# Matching a set ionisation energy within films with (010) faces

This entry identifies which of 12 films with (010) faces has an ionisation energy of 5.744 eV, within 0.060 eV. It calculates the ionisation energy for one candidate at a time with r2SCAN in VASP 6.6.1. The calculations use crystal structures relaxed beforehand with another method, PBE.

Each candidate already has a calculated band gap from earlier work, listed here:

<table>
<tr><th>candidate</th><th>crystal structure</th><th>film</th><th>band gap (eV)</th></tr>
<tr><td>Al2CO(010)</td><td>Ima2</td><td>7.8 Å</td><td>0.905</td></tr>
<tr><td>Sb4Te5Se(010)</td><td>C2/m</td><td>4.2 Å</td><td>1.627</td></tr>
<tr><td>TaPO(010)</td><td>P2_1/c</td><td>5.7 Å</td><td>0.245</td></tr>
<tr><td>Ga3In2P5(010)</td><td>Cm</td><td>4.0 Å</td><td>2.147</td></tr>
<tr><td>AlGaInP3(010)</td><td>Imm2</td><td>6.0 Å</td><td>0.717</td></tr>
<tr><td>ZrHfO4(010)</td><td>Pmmn</td><td>7.2 Å</td><td>4.060</td></tr>
<tr><td>Pb3TeSe2(010)</td><td>C2/m</td><td>13.4 Å</td><td>0.982</td></tr>
<tr><td>AlGa2InP4(010)</td><td>Cm</td><td>9.9 Å</td><td>1.806</td></tr>
<tr><td>GaIn2Sb2As(010)</td><td>Imm2</td><td>6.7 Å</td><td>0.182</td></tr>
<tr><td>Al5GaSb6(010)</td><td>Cm</td><td>6.6 Å</td><td>0.248</td></tr>
<tr><td>TaNbO5(010)</td><td>Cm</td><td>5.8 Å</td><td>2.832</td></tr>
<tr><td>AlBN2(010)</td><td>–</td><td>10 Å, Al at the surface</td><td>2.451</td></tr>
</table>

The search relies on a trend from earlier results for films with (010) faces: where the band gap is larger, the ionisation energy is mostly higher as well.

A calculation for Sb4Te5Se(010), the first candidate, gives an ionisation energy of 5.173 eV. Too low. A candidate with a larger band gap follows, namely TaNbO5(010) at 2.832 eV, and yields 6.535 eV. By a linear estimate, the target corresponds to a band gap of about 2.132 eV. Of the candidates left, Ga3In2P5(010) with 2.147 eV comes closest and returns 5.741 eV. Ga3In2P5(010) meets the target with 5.741 eV, after three runs.